# Adjustment of the mean nearest-neighbour distance of Ba2TaBiO6 (Fm-3m) by variation of biaxial strain in the (001) plane

This section determines the biaxial strain in the (001) plane required for Ba2TaBiO6 (Fm-3m) to reach a mean nearest-neighbour distance of 2.2407 Å within 0.0008 Å. All runs were performed in GPAW 26.7.0 at the PBE level. Only the settings -0.8, 0, +0.8 and +1.6 % can be used for the runs.

The first setting tested was 0 %, giving 2.2518 Å. It is known that stretching a crystal usually moves its atoms apart. Because the current value is too high, -0.8 % was chosen next, and it yielded 2.2403 Å. The target of 2.2407 Å is thereby met within the tolerance, and the search was stopped.